At which strain along [100] under uniaxial stress does the mean nearest-neighbour distance of ZrHfSi2O8 (I-4m2) come to 1.714 Å, within 0.001 Å? We determine this with PET-OMat-S in UPET 0.3.1. Only the settings -2.4, -1.6, -0.8 and 0 % are open to calculation.

At 0 %, the first run yields 1.722 Å. So far the result is too high, and stretching a crystal usually moves its atoms apart. The search therefore continues with -1.6 % and obtains 1.714 Å. This lies within the tolerance of the target, so the search ends.